Calculations with LDA in GPAW 26.7.0 are used to find, among 12 films with (010) faces that contain germanium, a crystal with a density of states near the Fermi level of 0.87 states/eV per atom, within 0.01 states/eV per atom. The candidates are treated one at a time. The mean nearest-neighbour distance of each candidate is known from earlier calculations and is listed in the following table.

| candidate | crystal structure | film | mean nearest-neighbour distance (Å) |
|---|---|---|---|
| Si4GeC(010) | Imm2 | 7.3 Å | 2.126 |
| TaSiGe(010) | Fdd2 | 10.9 Å | 2.556 |
| W3Si4Ge2(010) | C2/m | 6.8 Å | 2.522 |
| Ti2Si2GeC(010) | – | 8 Å, C at the surface | 2.333 |
| TiSiGe(010) | – | 8 Å, Ge at the surface | 2.520 |
| NiPdSiGe(010) | Pmn2_1 | 16.6 Å | 2.337 |
| Ti2Si2GeSn(010) | – | 8 Å, Sn at the surface | 2.544 |
| Ti2TaSi2Ge(010) | – | 8 Å, Ta at the surface | 2.511 |
| HfTiGe2(010) | Amm2 | 5.6 Å | 2.639 |
| NiGe(010) | Pnma | 5.1 Å | 2.283 |
| Ni2SiGe(010) | P2_1/m | 8.4 Å | 2.245 |
| NiPtGe2(010) | Pmc2_1 | 5.9 Å | 2.367 |

For films with (010) faces that contain germanium, previous results suggest that the mean nearest-neighbour distance and the density of states near the Fermi level tend to rise together: those with a larger mean nearest-neighbour distance mostly have a higher density of states near the Fermi level. This serves as a guide in the present search. The calculation for W3Si4Ge2(010), taken first, gives 0.71 states/eV per atom. Since the result falls short of the target, the next candidate is chosen with a larger mean nearest-neighbour distance. This is HfTiGe2(010), with a mean nearest-neighbour distance of 2.639 Å, and its calculation yields 0.87 states/eV per atom. With this result, the crystal sought has been found, the target of 0.87 states/eV per atom having been met after two runs.